Which biaxial strain in the (001) plane brings the minimum direct gap of CaF2 (fluorite) to 6.950 eV, within 0.020 eV? Calculations with PBE, done in CP2K 2026.2, settle this. Runs are possible only at -1, 0, +1 and +2 %.

Start at 0 %. The run gives 7.288 eV.

This is too high. The direction is not yet known, so a second run is made at -1 %. It gives 7.338 eV.

This moved away from the target. Going the other way, to +2 %, gives 6.963 eV.

The target 6.950 eV is met within the tolerance. The search ends here.